Here we search for the biaxial strain in the (0001) plane that gives InAg (WC type) a volume per atom of 20.23 Å³, to within 0.05 Å³. The calculations are done with PBEsol, using VASP. It helps to know from the start that runs are possible only at 0, +1.5, +3 and +4.5 % and at no setting in between.

To start, we run the calculation at 0 %. It gives 19.88 Å³. Let us use what we know from physics. The current value is too low, and stretching a crystal usually gives it more volume. That points us toward +1.5 %, and the calculation gives 20.25 Å³. This is within the tolerance, so we stop. In total the search needed two runs. Interpolating between our results, we find that the value would be exactly 20.23 Å³ at about +1.42 %.